Which of 9 crystals that contain molybdenum has a longitudinal speed of sound of 6.58 km/s, to within 0.08 km/s? We calculate the longitudinal speed of sound with SevenNet-0 in SevenNet 0.13.0, one candidate at a time.

For each candidate the mean atomic mass is known in advance, as shown in the following table.

\begin{tabular}{lr}
\hline
candidate & mean atomic mass (u) \\
\hline
TaV2MoO8 (Cmmm) & 42 \\
W2MoC3 (P-6m2) & 83 \\
ZrHfW2Mo2 (Imm2) & 138 \\
WMo6 (R-3) & 109 \\
ZrHfMo2N4 (Pmm2) & 65 \\
TaWMo2P4 (Cm) & 85 \\
TiMoC (I-4m2) & 52 \\
NbMo3 (P4/mmm) & 95 \\
WMo7N8 (Cm) & 60 \\
\hline
\end{tabular}

The choice is guided by what earlier results show for crystals that contain molybdenum, namely that a higher mean atomic mass mostly comes with a lower longitudinal speed of sound.

We start with ZrHfW2Mo2, whose longitudinal speed of sound comes out as 4.59 km/s.

Too low. The next candidate, W2MoC3, has a lower mean atomic mass (83 u) and gives 6.56 km/s.

That matches 6.58 km/s within the tolerance, so this crystal is the one sought, found after two runs.